# Search for the biaxial strain in the (0001) plane that yields a target minimum direct gap in ScInCu2O4 (P-3m1)

For ScInCu2O4 (P-3m1), the biaxial strain in the (0001) plane yielding a minimum direct gap of 1.487 eV to within 0.010 eV is sought. r2SCAN calculations with GPAW are used for this purpose. The accessible settings were limited to -3, -1.5, 0, +1.5 and +3 %, and no intermediate values were considered.

The first run, at 0 %, gives 1.557 eV. A value above the target is obtained, so a second point is required to establish the trend. At +3 %, 1.399 eV results. A straight line through the last two runs reaches the target at about +1.3 %. The nearest available setting, +1.5 %, gives 1.483 eV. The tolerance is therefore satisfied, and the search was completed after three runs.

The runs are summarized below in chronological order.

```json
[
  {"strain (%)": 0, "minimum direct gap (eV)": 1.557},
  {"strain (%)": 3, "minimum direct gap (eV)": 1.399},
  {"strain (%)": 1.5, "minimum direct gap (eV)": 1.483}
]
```